Determination of the biaxial strain in the (010) plane that yields a prescribed mean nearest-neighbour distance in TaW3Se8 (Pmm2)

A sequence of runs with rev-vdW-DF2 in VASP 6.6.1 is carried out to identify the biaxial strain in the (010) plane at which the mean nearest-neighbour distance of TaW3Se8 (Pmm2) equals 2.5600 Å within 0.0010 Å. The settings considered here are restricted to -1.6, -0.8, 0, +0.8 and +1.6 %.

The first run, at 0 %, yields 2.5546 Å.

It is known that stretching a crystal usually moves its atoms apart. With the current value too low, the calculation was therefore repeated at +0.8 %, which yielded 2.5598 Å.

The target is thus reached within the tolerance, and the search was completed after two runs.